At which biaxial strain in the (0001) plane does the volume per atom of GeTe (R3m) come to 25.58 Å³, within 0.04 Å³? We determine this with PBEsol in Quantum ESPRESSO. Calculations are possible at -3, -2, -1 and 0 % and at no intermediate or further settings.

A first calculation at 0 % gives 26.15 Å³.

The value so far is too high. Since stretching a crystal usually gives it more volume, the next run moves to −2 %, which gives 25.59 Å³.

This lies within the tolerance of the target, so the search ends.